I search 13 crystals that contain tantalum for a formation energy of -0.928 eV/atom ± 0.030 eV/atom, calculating one candidate after another with r2SCAN+D3(BJ) in GPAW.

Below, I list the known mean atomic mass of every candidate.

| candidate | mean atomic mass (u) |
|---|---|
| TaSnS4 (P-3m1) | 71.32 |
| ZrTaW2Se6S2 (Pm) | 98.15 |
| TaWSeS3 (P3m1) | 89.99 |
| TaMo3S8 (P-6m2) | 60.44 |
| TaReMo2S8 (P2/m) | 67.96 |
| TaSnSe4 (P2/m) | 102.59 |
| TaAsI (P-6m2) | 127.59 |
| Ta2ReSe4S2 (P3m1) | 103.12 |
| TaSnSeS3 (Pm) | 79.14 |
| TaSe2 (R3m) | 112.96 |
| TiTaSnS6 (P3m1) | 59.99 |
| ZrTaS4 (P2/m) | 66.74 |
| Zr2HfTaSe8 (C2/m) | 97.80 |

Earlier results for crystals that contain tantalum show that those with a higher mean atomic mass mostly have a higher formation energy. I use this to guide the choice.

First, Ta2ReSe4S2: -0.746 eV/atom. Above the target, so the next candidate should have a lower mean atomic mass. TaWSeS3, at 89.99 u, gives -1.047 eV/atom. A linear estimate places the target at about 95.18 u in mean atomic mass. Among the remaining crystals, Zr2HfTaSe8 (97.80 u) is nearest. Its result is -1.386 eV/atom. The run for Zr2HfTaSe8 goes against the tendency. Other factors besides the mean atomic mass matter. Since the value falls short, I move to a higher mean atomic mass and choose TaSnSe4 (102.59 u). The result is -0.651 eV/atom. Drawing a straight line through the last two points, I expect the target at a mean atomic mass of roughly 100.78 u. I pick ZrTaW2Se6S2 (98.15 u) and get -0.909 eV/atom. This is the crystal I was looking for, so the search ends here.